Adjusting the biaxial strain in the (111) plane to reach a target volume per atom in SiC (zinc blende)

For SiC (zinc blende), we want to find the biaxial strain in the (111) plane at which the volume per atom comes to 9.913 Å³, within 0.020 Å³. We answer this with calculations using Tersoff in LAMMPS. We cannot choose any setting we like here. The only ones we can run are -1, -0.5, 0, +0.5 and +1 %.

As a starting point we choose +0.5 %, and the calculation gives 10.177 Å³. At this point the result is too high. Here a basic fact helps us: stretching a crystal usually gives it more volume. Following it, we choose 0 % for the next run and obtain 10.085 Å³.

The last two runs define a straight line, and that line reaches the target near -0.93 %. The closest setting on offer is -1 %. It gives 9.904 Å³. We have reached 9.913 Å³ within the tolerance, and the search ends here.